This search covers 13 crystals that contain zirconium. The target is an effective hole mass of 2.088 mₑ, within 0.060 mₑ, calculated with PBEsol in VASP for one candidate at a time.

From earlier calculations, the candidates have the following values of band gap.

```
candidate,band gap (eV)
BaZrAl2O6 (Imm2),3.3
MgZr2PbS6 (Pmm2),1.4
ZrSi3GeSnN8 (R3m),1.0
Zr4Ti3SnO16 (Pmm2),1.9
ZrHf5N8 (R-3m),0.7
Sr2ZrSnS6 (P-3m1),0.5
Zr4TiSn3O16 (Pmm2),1.9
Zr3SiO8 (P2/m),2.6
KScZr2O6 (Amm2),3.4
Zr2ZnPbS6 (Pmm2),1.3
ZrTiPd2Sn2 (P-4m2),0.5
Zr3Mn3Ir3SiGe2 (Imm2),0.4
ZrHfTi2O8 (Imm2),2.3
```

The choice is guided by earlier results for crystals that contain zirconium: in these, a larger band gap mostly accompanies a larger effective hole mass.

1. Starting with ZrHf5N8, the result is 0.626 mₑ.
2. This is too low, so a crystal with a larger band gap is taken next: Zr3SiO8, whose band gap is 2.6 eV. It gives 2.087 mₑ.

This crystal is the one sought, and the search ends here.